Target: a band gap of 4.308 eV, with a tolerance of 0.200 eV. Candidates: 10 crystals that contain aluminium. Each is calculated in turn with rSCAN in Quantum ESPRESSO. Structural relaxation was done beforehand, with PBEsol. Here are the candidates with their known mean atomic masses:

| candidate | mean atomic mass (u) |
|---|---|
| YAlO3 (R-3c) | 33 |
| AlBP2 (Pmn2_1) | 25 |
| TiCr3Al2C2 (P3m1) | 35 |
| YAlO3 (P6_3/mmc) | 33 |
| Al4Ni4CuIr (Cm) | 60 |
| LaYAl2O6 (R32) | 38 |
| Al9CuAgIr (P4mm) | 51 |
| Al2NiPt (Pmn2_1) | 77 |
| LiAlH4 (P-43m) | 6 |
| YAlO3 (cubic perovskite) | 33 |

For crystals that contain aluminium, earlier results show that the band gap is mostly smaller where the mean atomic mass is higher. We let this guide the search. Candidate one: Al9CuAgIr. Result: 0.000 eV. The result is below the target, which points to a crystal with a lower mean atomic mass. For AlBP2, with a mean atomic mass of 25 u, the value obtained is 0.733 eV. That's too low, so next is a crystal with a lower mean atomic mass: LiAlH4, at 6 u. It gives 4.374 eV. This crystal meets the target, and the search ends after three runs.